Calculations with PW91 in GPAW 26.7.0 are used to identify which of 11 crystals that contain magnesium has an effective electron mass of 0.379 mₑ, within 0.010 mₑ. The candidates are treated one at a time. Prior to these calculations, all structures were relaxed with PBEsol. The following table lists the band gap of the candidates, taken from earlier calculations.

```
candidate    structure  band gap (eV)
MgZn2Se3         I-4m2          1.673
NaMgHI2           P2/m          2.369
Mg2Zn2Te3Se        R3m          0.701
MgCdO2            R-3m          1.503
Mg3PbTe2Se2         Cm          1.667
CsMgCl3           R-3m          5.144
Mg4TeSeS2           Pm          1.698
NaMgHBr2          P2/m          3.707
Mg4SiSnO8         C2/m          3.061
NaMgHCl2          P2/m          4.257
Mg4TeS3           P3m1          1.189
```

Earlier results for crystals that contain magnesium show that those with a larger band gap mostly have a larger effective electron mass. This guides the choice of candidates.

Starting with NaMgHCl2, the calculation gives an effective electron mass of 0.454 mₑ. This is too high, so a crystal with a smaller band gap is taken next: NaMgHBr2, whose band gap is 3.707 eV. It gives 0.376 mₑ. NaMgHBr2 meets the target with 0.376 mₑ, after two runs.